Here is the question. At which biaxial strain in the (001) plane does the mean nearest-neighbour distance of Hf5NbN6 (C2/m) reach 2.2487 Å, within 0.0020 Å? We answer it with PBE calculations in VASP 6.6.1. There are runs at -1.5, -0.75, 0, +0.75 and +1.5 %. Those are the only settings we can use.

We start at 0 %. The result is 2.2337 Å. Right now we are too low. From physics, stretching a crystal usually moves its atoms apart. So the next run should use +0.75 %. That run gives 2.2410 Å.

Draw a straight line through the last two runs. It hits the target at about +1.54 %. The nearest setting we can use is +1.5 %, and it gives 2.2478 Å. This is close enough. The run at +1.5 % gives 2.2478 Å. The search needed three runs.

All the runs are collected in the table that follows. The order is the order in which they were made.

```
strain (%)  mean nearest-neighbour distance (Å)
0                                        2.2337
0.75                                     2.2410
1.5                                      2.2478
```